## Which share of S replaced by Se brings K2S (antifluorite) to the wanted entropy at 298 K?

Our target is an entropy at 298 K of 40.29 J/(K·mol of atoms) for K2S (antifluorite), within 0.20 J/(K·mol of atoms). We vary the share of S replaced by Se and calculate each setting with PBEsol in Quantum ESPRESSO 7.5. We restrict the search to 0, 25, 50, 75 and 100 %, since the setup allows runs at these settings only.

The first result is 41.62 J/(K·mol of atoms), at 50 %. We are above the target, but one result cannot show the direction. A second run at 25 % gives 40.39 J/(K·mol of atoms). This is within the tolerance, so the search ends.